This record asks which of 10 crystals that contain aluminium has an effective electron mass of 0.067 mₑ, to within 0.010 mₑ. The effective electron mass is calculated for one candidate at a time with PBEsol in GPAW. The candidates and their minimum direct gaps, as obtained in earlier calculations, are as follows:

```
candidate          minimum direct gap (eV)
LaAl2BiO6 (I-42m)                    2.599
AlGaInAs3 (Imm2)                     0.476
AlAgS2 (I-42d)                       1.786
AlCuAs2P2 (C2)                       1.099
Al2GaSbAs2 (Imm2)                    1.064
TaAlO4 (P2_1)                        3.057
Al2InBiP2 (Cm)                       0.481
CaAl2Se4 (I-4)                       2.905
Y3AlO6 (Cm)                          3.943
LuYAl2O6 (P-3m1)                     3.828
```

Earlier work on crystals that contain aluminium suggests that their minimum direct gaps and effective electron masses mostly rise together, a larger minimum direct gap going with a larger effective electron mass. That guided the selection here.

1. A first calculation for LuYAl2O6 returns 0.381 mₑ.
2. To bring the value down, a candidate with a smaller minimum direct gap is needed. TaAlO4, whose minimum direct gap is 3.057 eV, gives 2.253 mₑ.
3. The rule of thumb fails for TaAlO4: its result is further from the target than before. Minimum direct gap therefore cannot be the only factor, and the search continues. With the result too high, the next choice is Al2InBiP2, which has a smaller minimum direct gap (0.481 eV). The calculation gives 0.071 mₑ.

That matches 0.067 mₑ closely enough, so the search stops after three runs.